**Screening crystals that contain nitrogen for a target band gap**

This memo reports a search among 9 crystals that contain nitrogen for one with a band gap of 2.518 eV, to within 0.080 eV. Candidates are calculated one after another with PBE0 using VASP. All geometries come from an earlier relaxation with r2SCAN.

The mean atomic mass of every candidate is already known and is listed below.

```
candidate	structure	mean atomic mass (u)
GaIn5N6	P31m	60.7
AlIn3N4	R-3m	53.4
ScInN2	P3m1	46.9
Al3GaPN3	Cm	28.0
AlBN2	Pca2_1	16.5
GaN	zinc blende	41.9
In3P2N	I-4m2	70.1
Sc3AlGaN5	I4mm	30.2
Na3V6N11	P4bm	26.4
```

Earlier results for crystals that contain nitrogen show that those with a higher mean atomic mass mostly have a smaller band gap. This guides the choice of candidates.

GaN was calculated first and gives 3.731 eV.

With the result too high, the search moves to GaIn5N6, whose mean atomic mass is 60.7 u, a higher value. It yields 1.654 eV.

On a linear estimate, the target corresponds to a mean atomic mass of about 52.9 u. Running AlIn3N4, the closest remaining candidate at 53.4 u, gives 2.485 eV.

AlIn3N4 meets the target with 2.485 eV, after three runs.